Find, among 11 crystals that contain gallium, one with a volume per atom of 12.441 Å³ within 0.800 Å³. Each candidate is calculated in turn with MACE-MPA-0 in MACE 0.3.16.

The mean atomic mass of each candidate is already known:

| candidate | structure | mean atomic mass (u) |
|---|---|---|
| GaInSbAs | Pmm2 | 95.31 |
| GaInSbAs | Cm | 95.31 |
| Ga4Fe | Im-3m | 66.95 |
| GaAl3N4 | Pmm2 | 25.84 |
| GaInP2 | R-3m | 61.62 |
| Al2Ga4SbP5 | Cm | 50.79 |
| Ga2CO | P3m1 | 41.86 |
| GaAgSeO | R3m | 68.14 |
| Y4GaN5 | R-3m | 49.54 |
| GaN | WC type | 41.87 |
| AlGaCd3SnO8 | Cm | 48.62 |

Earlier results for crystals that contain gallium show that a higher mean atomic mass mostly goes with a larger volume per atom. This guides the choice.

The search begins with Y4GaN5, giving 13.741 Å³.

Too high, so the next pick has a lower mean atomic mass: AlGaCd3SnO8, 48.62 u, giving 13.029 Å³.

The search ends here: this crystal is the one sought, after two runs.